Using Quantum ESPRESSO 7.5 with PBEsol, a series of runs for RuO2 (rutile) was made to locate the pressure that gives a mean nearest-neighbour distance of 1.9259 Å to within 0.0008 Å. Only the settings 0, 1.5, 3 and 6 GPa were accessible in the calculations.

A value of 1.9341 Å is obtained in the first run, at 0 GPa. Because pressure usually brings the atoms closer together, a result that is too high points to 1.5 GPa as the next setting. That run gives 1.9300 Å. From a straight line through the two most recent results, the target should be met at roughly 3.0 GPa. At 3 GPa, the nearest available setting, the result is 1.9261 Å. With this value inside the tolerance, the search is complete.